We ask at which biaxial strain in the (110) plane the mean nearest-neighbour distance of YSc4N5 (I4/m) reaches 2.195 Å, within 0.001 Å. PBEsol calculations in the unnamed code answer this. Calculations are available only at -2, -1, 0, +1 and +2 %.

A first run at 0 % yields 2.210 Å. So far the value is too high. The next setting is −1 %, chosen because stretching a crystal usually moves its atoms apart. It gives 2.203 Å. A straight line through the last two points meets the target near −2.1 %. We take −2 %, the nearest setting, which gives 2.195 Å. It matches the target of 2.195 Å within the tolerance. No further runs are needed.